**Crystals that contain lead: search for a crystal with the required effective hole mass**

Calculations with PBE in Quantum ESPRESSO 7.5 were run one candidate at a time to find which of 12 crystals that contain lead gives an effective hole mass of 0.47 mₑ within 0.03 mₑ.

From earlier calculations, the band gap was available for every candidate:

| candidate | band gap (eV) |
|---|---|
| KPbCO3F (P-6m2) | 3.21 |
| SrTi2PbO6 (Cmcm) | 1.55 |
| Sr2TiPbO6 (Fm-3m) | 1.71 |
| MoPb2O5 (C2/m) | 3.00 |
| TiSnPb2O6 (Imm2) | 2.45 |
| Sc2PbS4 (Pnma) | 1.64 |
| SiGe3Pb4C8 (I-4m2) | 0.48 |
| SiGe2PbS5 (Cm) | 0.62 |
| NbAlPb2O6 (P4/mmm) | 0.96 |
| PbBrCl (Cmmm) | 2.68 |
| Zr3Ti2Pb5O15 (R3m) | 2.74 |
| ZrHfPb2O6 (P4mm) | 2.25 |

The candidates were ordered using a trend found in earlier results for crystals that contain lead: those with a larger band gap mostly had a larger effective hole mass.

The search started with MoPb2O5, which gave 2.44 mₑ. With the result too high, the search moved to a smaller band gap: SiGe3Pb4C8 (0.48 eV), which gave 0.14 mₑ. Drawing a straight line through the last two points gave a band gap of about 0.84 eV. NbAlPb2O6, with 0.96 eV, was nearest among those left and yielded 0.49 mₑ. The result met the target of 0.47 mₑ within the tolerance, so this was the crystal being sought.